**Searching crystals of space group I4_1/amd for a wanted volume per atom**

This search asks which of 12 crystals of space group I4_1/amd reaches a volume per atom of 12.8 Å³, within 0.4 Å³. We use PET-OMat-S in UPET and calculate one candidate at a time.

The table below gives the known mean atomic mass of each candidate.

<table>
<tr><th>candidate</th><th>mean atomic mass (u)</th></tr>
<tr><td>TiSiS4</td><td>34</td></tr>
<tr><td>Li2AgSn2</td><td>72</td></tr>
<tr><td>CaCrO4</td><td>26</td></tr>
<tr><td>CaHfN2</td><td>62</td></tr>
<tr><td>AlAg</td><td>67</td></tr>
<tr><td>SnO2</td><td>50</td></tr>
<tr><td>GeO2</td><td>35</td></tr>
<tr><td>CuRhO2</td><td>50</td></tr>
<tr><td>ZrSiO4</td><td>31</td></tr>
<tr><td>SrGa2</td><td>76</td></tr>
<tr><td>ScCd2</td><td>90</td></tr>
<tr><td>SiO2</td><td>20</td></tr>
</table>

Among crystals of space group I4_1/amd, earlier results show that the volume per atom is mostly larger when the mean atomic mass is higher. This guided which candidate we tried. Our first choice is CuRhO2, with a calculated volume per atom of 10.8 Å³. That lies below the target, so we move to CaHfN2, which has a higher mean atomic mass of 62 u. The calculation gives 13.0 Å³. With this result the crystal meets the requirement, and the search stops.